# Matching a wanted Young's modulus within a set of crystals of space group Pm-3m

We look for a Young's modulus of 205.9 GPa, within 10.0 GPa, among 12 crystals of space group Pm-3m. Each candidate is calculated separately. The method is LDA, the program SIESTA.

Below is the volume per atom of each candidate, as found in earlier calculations.

```
candidate  volume per atom (Å³)
Bi                        33.15
Ca3SnTe4                  30.70
Mg8SiGe3                  21.04
Mg3CuO4                    9.04
Ba3SrF8                   17.65
Li12Bi3Sb                 17.39
CaSn3Te4                  30.90
Na4H3I                    21.14
Zn3CdO4                   10.30
CaMg3Se4                  21.25
BaSr3Cl8                  27.41
NbW3C4                    10.30
```

We choose the next candidate with a rule from earlier results. For crystals of space group Pm-3m, the Young's modulus is mostly lower when the volume per atom is larger. The search begins with Ca3SnTe4, which gives 66.4 GPa. The result is too low. A crystal with a smaller volume per atom should help. We choose CaMg3Se4, at 21.25 Å³, and get 106.0 GPa. The value is below the target. Next comes Li12Bi3Sb, whose volume per atom is smaller at 17.39 Å³. The result is 66.3 GPa. The rule of thumb did not work for Li12Bi3Sb. Its result lies further from the target. The volume per atom is only part of the story. We go on. As that fell short of the target, Zn3CdO4 followed, a crystal with a smaller volume per atom (10.30 Å³), and it gave 201.9 GPa. This crystal meets the target of 205.9 GPa. The search ends after four runs.